## Which of the crystals that contain selenium has the wanted minimum direct gap?

Task: which of 13 crystals that contain selenium has a minimum direct gap of 2.6 eV, within 0.1 eV? We calculate the minimum direct gap with HSE03 in VASP 6.6.1, one candidate at a time. The structures used here come from an earlier relaxation with PBEsol, which is another method.

We already know the mean atomic mass of all candidates. The table gives it.

\begin{tabular}{lr}
\hline
candidate & mean atomic mass (u) \\
\hline
La2SeO2 (P-3m1) & 78 \\
PdPtSe4 (P2\_1/c) & 103 \\
PtSe (P4\_2/m) & 137 \\
Zn2SeS (P3m1) & 60 \\
HfTiSe4 (Pc) & 90 \\
ZnBeSe2 (P3m1) & 58 \\
Pb3Te2Se (P-6m2) & 159 \\
GeSnTeSe (R3m) & 99 \\
ZnPbSeS (P3m1) & 96 \\
Zn2Be2SeS3 (P3m1) & 40 \\
Zn5TeSe2S2 (Imm2) & 68 \\
MgSe (rock salt) & 52 \\
Al2Se3 (R3) & 58 \\
\hline
\end{tabular}

We use a trend from earlier results. In crystals that contain selenium, a higher mean atomic mass usually comes with a smaller minimum direct gap. First we calculate HfTiSe4. Its minimum direct gap is 1.0 eV. The value is below the target. So the next crystal should have a lower mean atomic mass. Zn2Be2SeS3 has 40 u, and it gives 3.3 eV. Too high. We move to a higher mean atomic mass and choose Zn2SeS, whose mean atomic mass is 60 u. The result is 2.5 eV. This value is close enough to 2.6 eV. We have found our crystal.